This search concerns SrZn2Sb2 (P-3m1) and its lattice parameter a. The target is 4.35 Å, with a tolerance of 0.03 Å. The setting to vary is the share of Sb replaced by As, and the runs use PET-OMAD-S in UPET 0.3.1. The available settings are limited to 0, 16.7, 66.7, 83.3 and 100 %.

A first calculation at 0 % yields 4.47 Å.

With the starting setting at the edge of what is available and its result above the target, the search can only proceed in one direction. It moves to 16.7 %, where the calculation returns 4.42 Å.

The direction was right, but the step was too short. We go further, to 66.7 %. This gives 4.29 Å.

The settings 16.7 % and 66.7 % are neighbours. The target of 4.35 Å lies between their results. Neither result is within the tolerance. The closer one comes from 66.7 %, with 4.29 Å. A straight line between the two results reaches the target at about 44 %.